**Pressure as a control on the density of Tl (hcp)**

For Tl (hcp), the question is which pressure yields a density of 11.9 g/cm³ within 0.1 g/cm³. Calculations with r2SCAN, carried out in VASP 6.6.1, provide the answer. Calculations are available only at the following settings: 0, 0.5, 1 and 2 GPa.

At 0 GPa, the initial run returns 11.2 g/cm³. The current value is too low, and the physics offers a clear guide here: pressure raises the density. Following this, the search turns to 0.5 GPa, where the value is 11.4 g/cm³. A linear estimate from the last two results places the target near 1.75 GPa. We therefore run at 2 GPa, the closest available setting, and obtain 11.9 g/cm³. The value falls within the tolerance, and the search stops here, having used three runs.